The task: find, among 12 crystals that contain gallium, a crystal whose band gap equals 2.0 eV to within 0.1 eV. r2SCAN+D3(BJ) calculations in GPAW handle one candidate at a time. All structures were relaxed with PBEsol before these calculations.

We start from the known mean atomic mass of all candidates:

```
candidate   structure  mean atomic mass (u)
GaInSbAs         Pmm2                  95.3
SrLiGaP2        I-4m2                  45.2
GaAlN2          P-4m2                  31.2
AlGa3SbAs3       Pmm2                  72.8
GaAlP2            R3m                  39.7
AlGaAuP3         P3m1                  64.4
GaInP2          P-4m2                  61.6
MgGa4CdO8       F-43m                  38.8
Al2Ga2As3P         Pm                  56.1
Ga6Sb2AsP3         P1                  69.1
Li2AlGaTe4        I-4                  77.6
Ga6PN5             Cm                  43.3
```

To choose candidates, we use a trend from earlier results: among crystals that contain gallium, a higher mean atomic mass mostly comes with a smaller band gap.

GaInSbAs comes first. Its band gap is 0.0 eV. That is too low, so we take a crystal with a lower mean atomic mass: AlGaAuP3, with 64.4 u. It gives 0.0 eV. Since the value is too low, we choose MgGa4CdO8, with a lower mean atomic mass of 38.8 u, and obtain 2.9 eV. Fitting a straight line to the last two results places the target at a mean atomic mass of about 46.7 u. SrLiGaP2, at 45.2 u, is the closest of those left, and its result is 1.0 eV. A straight line through the last two results places the target at a mean atomic mass of about 41.8 u. Among the remaining candidates, Ga6PN5 comes nearest, with 43.3 u, and gives 0.2 eV. The rule of thumb fails for Ga6PN5: its result moves away from the target. The mean atomic mass is not all that counts, and the search continues. We need a lower mean atomic mass and take GaAlP2, with 39.7 u. It returns 1.9 eV. With this the target 2.0 eV is reached, and this crystal is our answer. The search uses six runs.